Among 15 films with (001) faces, one with an ionisation energy of 4.7 eV (tolerance 0.1 eV) is sought. Each candidate is calculated separately, r2SCAN in the unnamed code.

Each candidate's mean nearest-neighbour distance is already known from earlier calculations, as listed below.

| candidate | crystal structure | film | mean nearest-neighbour distance (Å) |
|---|---|---|---|
| ZrTiO4(001) | P2/c | 10.2 Å | 1.930 |
| MgSiO3(001) | C2/m | 22.2 Å | 1.691 |
| LiCu2F5(001) | Cmcm | 14.6 Å | 1.874 |
| LiAgF4(001) | P2_1/c | 12.1 Å | 1.887 |
| ThGeO4(001) | I4_1/a | 14.3 Å | 1.865 |
| ZnSnO3(001) | C2/m | 11.8 Å | 1.945 |
| TaGaO4(001) | P2/c | 12.4 Å | 1.902 |
| MgTe(001) | rock salt | 9.0 Å | 2.902 |
| RuP4(001) | P-1 | 11.6 Å | 2.216 |
| Mg3Zn2O5(001) | Immm | 15.1 Å | 2.068 |
| ScAl2InO6(001) | P2_1/c | 7.7 Å | 1.835 |
| Sr10N5Cl2F3(001) | – | 13 Å, Cl at the surface | 2.572 |
| GeSnO4(001) | P2_1/c | 10.3 Å | 1.868 |
| GeO2(001) | rutile | 8.7 Å | 1.812 |
| HfTiO4(001) | P2/c | 7.7 Å | 1.937 |

Among films with (001) faces, a larger mean nearest-neighbour distance has mostly gone with a lower ionisation energy in earlier results. The search uses this to pick candidates. The first candidate is ThGeO4(001). Its ionisation energy comes out as 7.0 eV. Too high, so a crystal with a larger mean nearest-neighbour distance is next: Sr10N5Cl2F3(001) (mean nearest-neighbour distance 2.572 Å). It gives 3.3 eV. From the last two results on a straight line, the target lies at about 2.304 Å in mean nearest-neighbour distance. The run on RuP4(001) (2.216 Å) gives 5.1 eV. Outcome of the search: no match. By the guiding rule and the data, the wanted mean nearest-neighbour distance lies between 2.216 Å and 2.572 Å, and no untried candidate has a value between these two. Runs made: three runs. Closest value: 5.1 eV, for RuP4(001).